The question now is at which biaxial strain in the (001) plane the density of HfGeO4 (Cmmm) reaches 7.67 g/cm³, to within 0.02 g/cm³. I answer it with SevenNet-0 calculations in SevenNet. The runs I have available cover -1, 0, +1 and +2 % and nothing in between.

To start, I take 0 % and get 7.79 g/cm³. The current result is too high. I use the fact that stretching a crystal usually lowers its density, so +2 % is the natural next step. It gives 7.58 g/cm³. A straight line through the last two runs reaches the target at about +1.1 %. The nearest setting available is +1 %, which gives 7.68 g/cm³. That meets the target 7.67 g/cm³ within the tolerance, and I stop.